## Selection of a crystal by effective electron mass from crystals that contain bismuth

An effective electron mass of 0.14 mₑ, to within 0.02 mₑ, is the aim of a search among 10 crystals that contain bismuth. Candidates are calculated one at a time with LDA in GPAW 26.7.0. All calculations were performed on structures relaxed with r2SCAN+D3(BJ). The band gap of each candidate is known from earlier calculations and is listed below.

```
candidate  structure  band gap (eV)
Bi2S3           Pnnm          0.449
AuBiCl4         Cmmm          0.693
BiSBr           Pnma          1.800
Bi2SeO5         Aem2          2.801
BiCl            C2/m          0.323
BiBr3           C2/m          2.543
BiTeBr          Pnma          1.115
Bi2S2ICl      Pmn2_1          1.622
Bi2Se2ICl     Pmn2_1          1.303
BiSbS2I2      Pmn2_1          1.460
```

Earlier results for crystals that contain bismuth indicate that a larger band gap mostly comes with a larger effective electron mass, and the candidates are chosen with this in mind. As the first candidate, Bi2S2ICl is calculated, and its effective electron mass comes out as 0.39 mₑ. As the value is too high, BiCl is calculated next, its band gap being smaller at 0.323 eV. The result is 0.15 mₑ. This crystal matches the target of 0.14 mₑ, and the search is stopped.